Here I try to find, out of 8 crystals that contain aluminium, one whose minimum direct gap is 0.35 eV within 0.07 eV. Each candidate is calculated separately with GAM in VASP 6.6.1. For each candidate, the volume per atom is available from earlier calculations:

```
candidate           volume per atom (Å³)
AlIn4P5 (I-4m2)                    24.98
Sc2Al3InN6 (P-3m1)                 10.29
Al5Sb3P2 (R3m)                     26.36
Al6Sb2AsP3 (P3m1)                  24.17
AlAgO2 (P6_3/mmc)                  11.71
AlCuS2 (P6_3/mmc)                  19.04
Al7Sb3As4 (R3m)                    26.89
AlWO4 (C2/m)                       10.20
```

For crystals that contain aluminium, a larger volume per atom has mostly gone with a smaller minimum direct gap in earlier results, and this guided my choice. Starting with Al6Sb2AsP3, I obtain a minimum direct gap of 0.60 eV. To bring the value down, I pick Al7Sb3As4, with a larger volume per atom (26.89 Å³), and get 0.36 eV. This is the crystal I was looking for.